Target: a lattice thermal conductivity at 300 K of 18 W/(m K), within 1 W/(m K). Candidates: 8 crystals that contain lithium. I calculate them one by one with PET-OMAD-S, in UPET.

Earlier calculations give the transverse speed of sound of each candidate:

| candidate | structure | transverse speed of sound (km/s) |
|---|---|---|
| Li2S | antifluorite | 4.30 |
| Li2MoO4 | spinel | 3.36 |
| Li2Se | antifluorite | 2.85 |
| KLiTe | P4/nmm | 1.91 |
| CsLiTe | P4/nmm | 1.34 |
| LiNbO3 | R3c | 3.82 |
| Li2O | antifluorite | 5.79 |
| NaLiTe | P4/nmm | 2.02 |

For crystals that contain lithium, I know from earlier results that the lattice thermal conductivity at 300 K is mostly higher when the transverse speed of sound is higher. I pick candidates accordingly. I start with LiNbO3. Its lattice thermal conductivity at 300 K comes out at 4 W/(m K). Too low a result was obtained, and the next candidate, Li2O, was picked for its higher transverse speed of sound of 5.79 km/s. Its result is 18 W/(m K). So this is the one, and I stop here.